At which strain along [11-20] under uniaxial stress does the volume per atom of Bi2Te2Se (R-3m) come to 32.861 Å³, within 0.020 Å³? This is determined with PET-MAD-S 1.6+D3(BJ) in UPET. No settings other than 0, +1.5, +3 and +4.5 % were considered in the runs.

The first calculation, at 0 %, results in 32.585 Å³. It is known that stretching a crystal usually gives it more volume. As the current value is too low, +3 % is run next and gives 32.861 Å³. The target is thus met within the tolerance after two runs.